Which of 8 crystals with the zinc-blende structure that contain nitrogen has a lattice parameter a of 4.79 Å, within 0.02 Å? The candidates were calculated one at a time with optB88-vdW in CP2K 2026.2 to answer this. Known values of the mean atomic mass for all candidates are collected in the following table.

```
candidate  mean atomic mass (u)
TiN                          31
ZrN                          53
GaN                          42
AlN                          20
FeN                          35
InN                          64
TaN                          97
HfN                          96
```

The choice of candidates was guided by a trend seen earlier for crystals with the zinc-blende structure that contain nitrogen: where the mean atomic mass is higher, the lattice parameter a is mostly larger as well.

1. The first calculation, for InN, gives a lattice parameter a of 5.07 Å.
2. Being too high, the result leads to FeN, a candidate with a lower mean atomic mass of 35 u. Its calculation gives 4.23 Å.
3. Drawing a straight line through the last two points gives a mean atomic mass of roughly 54 u for the target, and the nearest remaining candidate, ZrN (53 u), yields 4.98 Å.
4. The two most recent results, joined by a straight line, point to a mean atomic mass near 48 u, and GaN, with 42 u the closest of those left, gives 4.57 Å.

Taken together, the results so far and the rule guiding the search place the sought crystal at a mean atomic mass between 42 u and 53 u. None of the untried candidates falls in that interval, so the search ends here without a match. The nearest result was that of ZrN, at 4.98 Å.